Using SevenNet at the SevenNet-0 level, we searched for the pressure giving ScInSi2O7 (C2) a lattice parameter a of 6.65 Å, within 0.01 Å. The settings open to us are limited to 0, 3, 6 and 12 GPa.

A first calculation at 12 GPa yields 6.53 Å. The value so far is too low. Since pressure usually shortens the lattice parameters, the next run uses 6 GPa, which gives 6.58 Å.

A straight line through the last two runs reaches the target at about −2.4 GPa. The nearest available setting is 0 GPa, which gives 6.65 Å. That falls within the tolerance, which ends the search after three runs.